# Adjusting number of layers to reach a target band gap for LuYCl6 (C2)

Using GPAW with HSE06@PBE, we determined which number of layers brings the band gap of LuYCl6 (C2) to 6.378 eV, allowing a deviation of 0.020 eV. The crystal structures had previously been relaxed with PBE+D3(BJ). Runs are available at 1, 2, 3 and 4 layers and at no other settings.

We began at 2 layers, which yields 6.499 eV.

The value is too high. A further run at 3 layers was needed to determine the direction of the trend, and gives 6.380 eV. This lies within the tolerance, and the search ends here.